## Adjusting biaxial strain in the (0001) plane to reach a chosen minimum direct gap in ZnTe (wurtzite)

Goal: a minimum direct gap of 1.75 eV (tolerance 0.01 eV) for ZnTe (wurtzite), by adjusting the biaxial strain in the (0001) plane. Method: GLLB-SC in GPAW 26.7.0. All structures used here had first been relaxed with r2SCAN. I can only run calculations at the following settings: -1.2, 0, +1.2 and +2.4 %.

At 0 %, the first result was 1.99 eV. With the value too high and only one run done, I chose +2.4 % as a probe. It gave 1.76 eV. The result lies within the tolerance of the target, so no further runs are needed.